Search among crystals of four elements by band gap

Among 9 crystals of four elements, the aim is a band gap of 0.6 eV within 0.1 eV. Candidates are calculated one after another with r2SCAN in VASP. Before these calculations, all structures had been relaxed with PBEsol. The mean atomic mass, already known, is listed for each candidate below.

```
candidate          mean atomic mass (u)
Y2Ga3InN6 (P31m)                  48.82
YScAl2N4 (Fmmm)                   30.48
YSc2AlN4 (R3m)                    32.73
TiVMn2B2 (Fmm2)                   38.38
PdPtTeSe (Pmm2)                  127.02
Si6GeSnO16 (C2/m)                 25.66
Al2Ga2PN3 (Pm)                    33.30
Ti4In2CO (P-3m1)                  56.14
Sc2GaBN4 (Pm)                     28.31
```

In earlier results for crystals of four elements, those with a higher mean atomic mass were mostly the ones with a smaller band gap. This is used to pick the next candidate.

The first candidate is TiVMn2B2, with a band gap of 0.0 eV. The next candidate, Si6GeSnO16, has a lower mean atomic mass (25.66 u), as the last result was too low. It gives 4.2 eV. Linear estimate from the last two results: a mean atomic mass of about 36.56 u. Nearest among those left is Al2Ga2PN3 with 33.30 u. Its result is 0.4 eV. According to a straight line through the last two results, the target corresponds to a mean atomic mass near 32.90 u. YSc2AlN4, whose mean atomic mass of 32.73 u is closest among those left, yields 0.6 eV. That is close enough to 0.6 eV, so the search stops after four runs.